## Finding the biaxial strain in the (001) plane that gives Ru2Ge3 (P-4c2) a target minimum direct gap

We want the minimum direct gap of Ru2Ge3 (P-4c2) to come to 0.35 eV, give or take 0.01 eV, and we look for the biaxial strain in the (001) plane that does this. Each run is an r2SCAN calculation in VASP 6.6.1. The available settings are -0.75, 0, +0.75 and +1.5 %, and no others can be used for a run.

We begin with 0 %, which gives 0.46 eV.

Since the result is too high and one run gives no direction, we add a run at +1.5 %. It gives 0.34 eV.

This matches the target of 0.35 eV within the tolerance, so the search stops after two runs.

Interpolated between the runs, exactly 0.35 eV corresponds to about +1.375 %.